# YSc2In3N6 (C2/m): setting band gap by biaxial strain in the (010) plane

Target for YSc2In3N6 (C2/m): band gap of 2.67 eV, tolerance 0.01 eV. The setting varied is biaxial strain in the (010) plane. Calculations use HSE03 in VASP. All structures were relaxed with PBEsol before these calculations. We can compute at 0, +0.5, +1 and +1.5 %, and at no setting in between.

First run at 0 % gives 2.78 eV. Too high on the first run, which already used an extreme setting. The search can only continue on the opposite side. +1 % gives 2.67 eV. This result is close enough to 2.67 eV, and the search ends.